We asked at which pressure the density of ZrHf (WC type) reaches 10.32 g/cm³, to within 0.03 g/cm³, and answered this with PET-OMAD-S calculations in UPET 0.3.1. The setting can take only the values 0, 1.5, 3, 4.5 and 6 GPa, and no other values were available for the calculations.

The search begins at 3 GPa, with a result of 10.46 g/cm³. At this point the value is too high. It is known that pressure raises the density. Following this, we chose 0 GPa, which gives 10.15 g/cm³. The linear estimate based on the last two runs is about 1.6 GPa. At 1.5 GPa, the nearest setting available, the result is 10.31 g/cm³. This meets the target of 10.32 g/cm³: the run at 1.5 GPa gives 10.31 g/cm³. The search needed three runs.